For HfMoN2 (P-3m1), the Fermi velocity depends on the biaxial strain in the (0001) plane. Using PBEsol in FLEUR, we search for the biaxial strain in the (0001) plane that gives 3.981 ×10⁵ m/s, within 0.010 ×10⁵ m/s. These calculations start from structures relaxed with LDA. Consider only -1, 0, +1 and +2 %, since runs at any other setting are not possible here.

We begin at +2 % and obtain 3.769 ×10⁵ m/s. The first value is too low, and it was obtained at an end of the range. Only one direction is left. Setting 0 % gives 3.939 ×10⁵ m/s.

The change was in the right direction but insufficient. Continuing to -1 % gives 3.975 ×10⁵ m/s. The value is accepted. In total, three runs were made.